Which of 10 crystals that contain indium has a maximum zone-centre phonon frequency without LO shift of 654.4 cm⁻¹, within 20.0 cm⁻¹? Candidates are run in turn with PET-MAD-S 1.6+D3(BJ) in UPET. The volume per atom of each candidate is known from earlier calculations and is listed below.

```
candidate,volume per atom (Å³)
GaInO3 (P6_3/mmc),11.41
Ga2In2TeSe3 (P3m1),28.35
Sc4InN5 (I4/mmm),11.41
In2SbP (R3m),29.62
AlIn2Sb3 (P3m1),32.54
GaIn3Se4 (P3m1),28.16
In4TeSe2S (R3m),29.87
InS (C2/m),22.90
Al2InP3 (I-4m2),21.83
YAlInN3 (P3m1),11.63
```

Guiding rule, from earlier results for crystals that contain indium: the volume per atom and the maximum zone-centre phonon frequency without LO shift mostly move in opposite directions, so a larger volume per atom points to a lower maximum zone-centre phonon frequency without LO shift.

The search begins with Ga2In2TeSe3, for which the result is 263.6 cm⁻¹. The result is too low. Sc4InN5, with a smaller volume per atom (11.41 Å³), follows and gives 643.2 cm⁻¹. The value agrees with 654.4 cm⁻¹ within tolerance, which identifies this crystal as the one being searched for.